At which strain along [001] under uniaxial stress does the band gap of SnO2 (rutile) come to 0.41 eV, within 0.02 eV? Calculations with PBE in VASP answer this. Calculations can be carried out for -3, -1.5, 0, +1.5 and +3 % only, and at no other setting.

The first run, at 0 %, gives 0.64 eV.
Since the result exceeds the target and a single point gives no direction, a probe at -1.5 % follows. It returns 0.75 eV.
From a straight line through the two latest results, the target falls at roughly +3.1 %. The closest available setting is +3 %. It yields 0.42 eV.
This is within tolerance of the target, and the search ends.